## How I found the biaxial strain in the (0001) plane for a chosen lattice thermal conductivity at 300 K in GeSiC2 (R3m)

At what biaxial strain in the (0001) plane does GeSiC2 (R3m) reach a lattice thermal conductivity at 300 K of 166 W/(m K), within 3 W/(m K)? I worked it out with PBEsol calculations in Quantum ESPRESSO. Keep in mind that I can only compute at 0, +1, +2 and +3 %.

First I tried 0 %. That gives 182 W/(m K). With the first run placed at one end of the range of settings and its result too high, all remaining candidates lie on a single side. Among them, +1 % comes next, and it gives 164 W/(m K). That falls inside the tolerance, and the search took two runs in total.